What we want is the biaxial strain in the (111) plane at which LiZnP (half-Heusler) has a band gap of 1.530 eV, give or take 0.010 eV. To find it, we run r2SCAN calculations in VASP. Here the choice is fixed in advance: a run is possible at -3, -2, -1 and 0 % and at no other setting.

Starting with -2 %, the result is 1.463 eV. Lower than we want. A single run can't show the direction, so we take 0 % next and get 1.580 eV.

From a linear estimate based on the last two runs, the target should be near -0.9 %, so the next run is at -1 %, the nearest available, giving 1.527 eV. Here the result is inside the tolerance, and the search is done after three runs.